# Screening crystals of the Cu3Au type for a target net spin moment per atom

Question: which of 10 crystals of the Cu3Au type has a net spin moment per atom of 1.20 μB, within 0.04 μB? The net spin moment per atom is calculated for one candidate at a time with PBEsol in PySCF. Density of states near the Fermi level of each candidate, from earlier calculations:

```
candidate  DOS within 0.2 eV of the Fermi level (states/eV per atom)
Fe3Ge                                                           0.71
Ni3Pt                                                           1.54
GaFe3                                                           0.42
Fe3Sb                                                           0.84
FeNi3                                                           0.69
GdPt3                                                           0.66
AlFe3                                                           0.46
Fe3Si                                                           0.71
MnNi3                                                           0.96
TmAl3                                                           3.83
```

The choice of candidate relies on earlier results for crystals of the Cu3Au type, in which a higher density of states near the Fermi level mostly came with a smaller net spin moment per atom.

First candidate: Ni3Pt, with a net spin moment per atom of 0.64 μB.

Being below the target, this result points to a crystal with a lower density of states near the Fermi level. AlFe3, whose density of states near the Fermi level is 0.46 states/eV per atom, gives 1.73 μB.

The last two results, joined by a straight line, place the target near a density of states near the Fermi level of 0.99 states/eV per atom. Of the remaining candidates, MnNi3 (0.96 states/eV per atom) is closest. Result 1.21 μB.

That matches the target within tolerance. The search ends with this crystal.